The aim was to find which of 12 crystals of space group R-3m had a Young's modulus of 110.98 GPa, within 20.00 GPa. The Young's modulus was calculated with PBEsol in Quantum ESPRESSO 7.5 for one candidate at a time.

Previously calculated values of the mean nearest-neighbour distance for the candidates were as follows.

| candidate | mean nearest-neighbour distance (Å) |
|---|---|
| Al2CO | 1.95 |
| NaInF2 | 2.19 |
| NaHF2 | 1.44 |
| Cs2ClF | 3.12 |
| NaTlO2 | 2.34 |
| CaPbF4 | 2.38 |
| Hf2TiB6 | 2.00 |
| TiV2B6 | 1.92 |
| TaMo2B6 | 1.94 |
| LiInSe2 | 2.76 |
| NaScO2 | 2.20 |
| ScAuO2 | 2.05 |

In earlier results for crystals of space group R-3m, crystals whose mean nearest-neighbour distance was larger mostly had a lower Young's modulus. Candidates were chosen with this in mind.

For NaScO2, the first candidate, the calculated Young's modulus was 185.55 GPa. Being too high, the result led to the choice of NaTlO2, a crystal with a larger mean nearest-neighbour distance of 2.34 Å, which yielded 108.10 GPa. This crystal satisfied the requirement of 110.98 GPa, and the search closed after two runs.